Finding the biaxial strain in the (001) plane that gives Pb2SO5 (C2/m) a chosen density

At which biaxial strain in the (001) plane does Pb2SO5 (C2/m) reach a density of 6.610 g/cm³, within 0.010 g/cm³? We determine this by PBE calculations with Quantum ESPRESSO 7.5. In this protocol, the allowed settings are fixed to -1, 0, +1 and +2 %. Intermediate settings cannot be run.

The first run, at +2 %, gives 6.442 g/cm³. Known from physics: stretching a crystal usually lowers its density. With the current value too low, the search moves to 0 % and obtains 6.613 g/cm³. This lies within the tolerance around the target of 6.610 g/cm³, so the search ends after two runs.